Here the search runs over 15 crystals of space group I4/mmm. The aim is a basal-plane thermal expansion coefficient at 300 K of 16.70 ×10⁻⁶/K, within 1.00 ×10⁻⁶/K, and each candidate is calculated separately with PET-OMAD-S in UPET 0.3.1. For each candidate, the bulk modulus is already known from previous calculations, and the table below gathers them.

| candidate | bulk modulus (GPa) |
|---|---|
| LuAg2 | 89 |
| Sc3GaN4 | 200 |
| TaSi2 | 173 |
| NbGa3 | 123 |
| ScAg2 | 98 |
| TaMo2 | 235 |
| Na2HgO2 | 45 |
| WMo2 | 272 |
| LaC2 | 102 |
| Au2Sn | 105 |
| Sc3AlN4 | 214 |
| Hf2Cd | 83 |
| K2HgO2 | 31 |
| Sr2Bi | 26 |
| TaGa3 | 132 |

Among crystals of space group I4/mmm, a higher bulk modulus has mostly gone together with a smaller basal-plane thermal expansion coefficient at 300 K in earlier results, and the search makes use of this.

For LaC2, the first candidate, the calculation gives a basal-plane thermal expansion coefficient at 300 K of 24.66 ×10⁻⁶/K.

To bring the value down, we move to a higher bulk modulus and take TaSi2, at 173 GPa. The calculation gives 7.41 ×10⁻⁶/K.

Joining the last two results by a straight line, we expect the target at a bulk modulus of about 135 GPa. Among those left, TaGa3 (132 GPa) is nearest and gives 16.66 ×10⁻⁶/K.

With this, the crystal that matches the target of 16.70 ×10⁻⁶/K has been found.